Here we go through 12 crystals that contain lithium, calculating the elastic constant C12 of one at a time with MACE-MPA-0+D3(BJ) in MACE, until one reaches 20.0 GPa within 3.0 GPa. From earlier calculations, the candidates have the following formation energies.

```
candidate          formation energy (eV/atom)
Li2PdH4 (I4/mmm)                       -0.383
Li4Ga3InSe8 (R3m)                      -0.835
LiAgCl2 (P4/mmm)                       -1.256
Li2PtH4 (I4/mmm)                       -0.495
Li8SnO6 (P6_3cm)                       -2.031
Li4GaIn3Se8 (R3m)                      -0.827
NaLiIn2Se4 (I-4)                       -0.841
Li2NiH4 (I4/mmm)                       -0.326
Li4I3Cl (P3m1)                         -1.552
LiBrO3 (R3m)                           -0.792
Li2ReCl6 (R-3)                         -1.366
LiAuO (I4/mmm)                         -1.080
```

The choice is guided by a trend seen in earlier results for crystals that contain lithium: a higher formation energy mostly means a lower elastic constant C12.

First we calculate Li2ReCl6 and obtain 15.5 GPa. This is too low, so we go to a crystal with a lower formation energy: Li4I3Cl, whose formation energy is -1.552 eV/atom. It gives 18.6 GPa. So this is the crystal that matches the target of 20.0 GPa, and the search ends.